The task is to determine the pressure that brings the mean nearest-neighbour distance of ScAlN2 (R3m) to 1.9350 Å ± 0.0020 Å, by calculations with r2SCAN in GPAW 26.7.0. Calculations are available only at 0, 4, 8 and 16 GPa.

The first run, at 0 GPa, gives 1.9487 Å. The current result is too high, and pressure usually brings the atoms closer together. This points to 8 GPa as the next setting. The run there gives 1.9221 Å. By a linear estimate from the two most recent runs, the target lies at about 4.1 GPa. At 4 GPa, the nearest available setting, the result is 1.9349 Å. This meets the tolerance. The search is complete.

The runs described above are listed below in the order in which they were made.

```
pressure (GPa)  mean nearest-neighbour distance (Å)
0                                            1.9487
8                                            1.9221
4                                            1.9349
```